Finding the strain along [110] under uniaxial stress that gives Na2SrV4O12 (P4/nbm) a chosen uniaxial stress

We look for the strain along [110] under uniaxial stress at which Na2SrV4O12 (P4/nbm) has a uniaxial stress of -0.756 GPa, within 0.200 GPa, using PBEsol in Quantum ESPRESSO 7.5. We can run the calculations at -3, -1.5, +1.5 and +3 %, and at no other settings.

Our first run is at +3 %. It yields 1.747 GPa.

The value so far is too high. Since more stretching needs more tensile stress, the next run uses -1.5 %, which gives -0.886 GPa. This is within the tolerance, so the search ends here.